This search looks for the thickness of a film with (11-20) faces that brings the surface energy of PtTeSe (P3m1) to 0.558 J/m² within 0.020 J/m². All runs use PET-MAD-S 1.6 in UPET. The available settings were limited to 3.9, 5.9, 7.8 and 9.8 Å.

At 5.9 Å, the first run yields 0.833 J/m². A second run at 9.8 Å is needed, because the value is too high and one point alone does not show the direction. It gives 0.980 J/m². Reversing direction, the next run is made at 3.9 Å and gives 0.570 J/m². That result lies close enough to 0.558 J/m², so no further run is needed.